We look for the share of Sc replaced by In at which ScN (rock salt) has a Poisson's ratio of 0.2380, within 0.0030. The runs use r2SCAN in the unnamed plane-wave code. Runs can be carried out at 0, 25, 50, 75 and 100 % and at no other setting.

The search begins at 25 %, where the value is 0.2155. The value lies below the target. With only one run, the direction is unknown, so 0 % is tried next. It yields 0.1870. Fitting a straight line to the last two runs gives roughly 45 %. The closest setting is 50 %, where the value is 0.2368. The deviation from the target 0.2380 is within the tolerance. The search ends here.